Finding the biaxial strain in the (0001) plane at which VGe2Sb (R3m) reaches a target Fermi velocity

Here the biaxial strain in the (0001) plane is varied until the calculated Fermi velocity of VGe2Sb (R3m) lies within 0.007 ×10⁵ m/s of 2.487 ×10⁵ m/s. All runs use PBEsol in VASP. Runs are possible only at the following settings: -1.6, -0.8, 0, +0.8 and +1.6 %.

A first calculation at 0 % yields 2.508 ×10⁵ m/s.

The value lies above the target. Since one run alone does not reveal the direction, a second run is made at +0.8 %, which gives 2.472 ×10⁵ m/s. No available setting meets the tolerance. The target of 2.487 ×10⁵ m/s lies between the results of the neighbouring settings 0 % and +0.8 %, but both miss it by too much. Of the two, +0.8 % comes closest with 2.472 ×10⁵ m/s, and linear interpolation places the target at roughly +0.47 %.